### Finding the biaxial strain in the (0001) plane at which La2MgSiO6 (R-3) reaches a target mean nearest-neighbour distance

For La2MgSiO6 (R-3), we look for the biaxial strain in the (0001) plane that gives a mean nearest-neighbour distance of 1.962 Å within 0.001 Å. Each run is a calculation with PET-OMat-S in UPET. Calculations can be carried out only at the following settings: -3.6, -2.4, -1.2 and 0 %.

We begin at 0 % and obtain 1.971 Å. The value obtained so far is too high. Since stretching a crystal usually moves its atoms apart, the next run uses -1.2 %, which gives 1.962 Å. Since this is within the tolerance, the search is complete.